## PbTe (rock salt): volume per atom as a function of biaxial strain in the (111) plane

Which biaxial strain in the (111) plane gives PbTe (rock salt) a volume per atom of 33.076 Å³? The tolerance is 0.030 Å³. Runs with LDA in VASP settle this. Runs are available only at the following settings: 0, +0.8, +1.6 and +2.4 %.

The first run, at 0 %, gives 32.610 Å³.

The value so far is too low. It is known that stretching a crystal usually gives it more volume. The next setting is chosen on the side this points to. That setting is +1.6 %. It gives 33.069 Å³. This lies within the tolerance, and the search ends.